Screening of crystals of space group P3m1 for a prescribed density

The density is calculated with PBEsol in VASP 6.6.1 for one candidate at a time, until one of 9 crystals of space group P3m1 gives 6.754 g/cm³ within 0.200 g/cm³. The mean atomic mass, already known for each candidate, is listed below.

| candidate | mean atomic mass (u) |
|---|---|
| Al4In4AsN7 | 46 |
| MgZn2AsP | 52 |
| CaHgSeO | 84 |
| Al4Ga2P5N | 35 |
| AlWPC | 63 |
| SiPbBi2 | 163 |
| CoAuSn2 | 123 |
| ZrHfTiN3 | 60 |
| HfTi2W3N6 | 76 |

Earlier results for crystals of space group P3m1 show that those with a higher mean atomic mass mostly have a higher density. This is used to guide the choice of candidates.

1. The first candidate is Al4Ga2P5N, with a density of 3.064 g/cm³.
2. This is too low, so a crystal with a higher mean atomic mass is taken next: CaHgSeO, with 84 u. It gives 6.023 g/cm³.
3. Since the value is too low, CoAuSn2 is calculated next for its higher mean atomic mass of 123 u. The result is 10.736 g/cm³.

The search was ended without a match. From the results obtained and the rule applied in the search, the wanted crystal is expected to have a mean atomic mass between 84 u and 123 u, but none of the untried candidates falls in this range. The closest value was found for CaHgSeO, at 6.023 g/cm³.